For SnPb2Se3 (I4/mmm), the pressure is sought at which the lattice parameter a comes to 4.253 Å, with a tolerance of 0.005 Å. Each run uses PBEsol as implemented in VASP. The available runs are restricted to the settings 0, 1, 2 and 4 GPa.

A first calculation at 0 GPa gives 4.279 Å. As the current value is too high and pressure usually shortens the lattice parameters, the search moves to 2 GPa. The result there is 4.230 Å. The last two results, joined by a straight line, reach the target at roughly 1.1 GPa. At 1 GPa, the nearest available setting, the result is 4.254 Å. The result agrees with the target of 4.253 Å within the tolerance, so no further run is needed.